## Finding the right number of layers for the band gap of PbO (P4/nmm)

Which number of layers puts the band gap of PbO (P4/nmm) at 1.960 eV, allowing 0.060 eV either way? Runs with LDA in Quantum ESPRESSO provide the answer. A separate method, rev-vdW-DF2, was used to relax the structures first. Runs were possible at a fixed set of values, namely 1, 2, 3 and 5 layers.

The search begins at 3 layers, which gives 1.660 eV. The value is too low. One run cannot tell us the direction, so we try 2 layers next. The result is 1.984 eV. This result is close enough to the target of 1.960 eV. The search is over after two runs.